Sought: the pressure at which the mean nearest-neighbour distance of W3Mo5N8 (P-3m1) reaches 2.1821 Å, within 0.0010 Å. This is answered by calculations with CHGNet 0.3.0 in the chgnet package. No settings other than 0, 3, 6 and 12 GPa are available for runs.

First, 12 GPa is tried, giving 2.1614 Å. The value so far is too low. Since pressure usually brings the atoms closer together, 3 GPa was run next. It gave 2.1764 Å. The last two runs, joined by a straight line, point to about −0.4 GPa. At 0 GPa, the nearest available, 2.1817 Å is obtained. At 0 GPa, 2.1817 Å is obtained, which meets the target of 2.1821 Å. This took three runs in all.